Which biaxial strain in the (001) plane gives the wanted band gap for AlGa2P3 (I-4m2)

Target: a band gap of 2.314 eV for AlGa2P3 (I-4m2), within 0.020 eV. The setting to vary is the biaxial strain in the (001) plane. All runs use mBJ in VASP. The crystal structures were relaxed beforehand with PBEsol. Only 0, +1, +2 and +3 % can be used. Other settings are not available for runs.

The first run is at 0 %. It gives 2.422 eV.

No setting lies past the one used first. That first value was too high. The search can therefore move in one direction only. It moves to +2 %, which gives 2.155 eV.

A linear estimate from the last two runs points to about +0.8 %. The closest setting that can be used is +1 %. The result there is 2.301 eV.

That is close enough to 2.314 eV. No further runs are needed.